### Finding the biaxial strain in the (10-10) plane at which ZnTe (wurtzite) reaches a chosen volume per atom

This part asks at which biaxial strain in the (10-10) plane the volume per atom of ZnTe (wurtzite) comes to 27.961 Å³, with a tolerance of 0.040 Å³. To answer this, calculations were run with N12 in VASP 6.6.1. No settings other than -2.4, -1.6, -0.8 and 0 % can be used in the calculations.

The first run, at −1.6 %, gives 27.665 Å³.

At this stage the value is too low. Since stretching a crystal usually gives it more volume, the search moved to −0.8 %, and the calculation there gave 27.944 Å³.

This result is close enough to the target of 27.961 Å³, and the search stops after two runs.